### Finding the biaxial strain in the (001) plane that sets the birefringence of ZrO2 (P4_2/nmc)

For ZrO2 (P4_2/nmc), the biaxial strain in the (001) plane is varied until the birefringence lies within 0.005 of -0.134. The birefringence at each setting is calculated with PBE in VASP 6.6.1. Runs are available only at -2, -1, 0, +1 and +2 %.

We begin at 0 % and obtain -0.158. The value falls short of the target. With a single point the direction is unknown, so the next run is at -1 %, giving -0.134. The search is complete after two runs, since this value is within the tolerance.